# Finding the pressure that gives ReAsF (P-6m2) the wanted lattice parameter c

Using optB86b-vdW in VASP 6.6.1, I searched for the pressure at which the lattice parameter c of ReAsF (P-6m2) equals 12.65 Å, within a tolerance of 0.01 Å. Only the settings 0, 0.5, 1 and 1.5 GPa can be run, and no values in between.

At 0 GPa, the first calculation gave 12.74 Å. With the result too high, I relied on the fact that pressure usually shortens the lattice parameters. That points towards 0.5 GPa, which gave 12.70 Å. A linear estimate from the last two runs places the target at about 1.12 GPa. I ran the nearest available setting, 1 GPa, and obtained 12.65 Å. As this is within the tolerance, no further runs were needed. The search took three runs in total.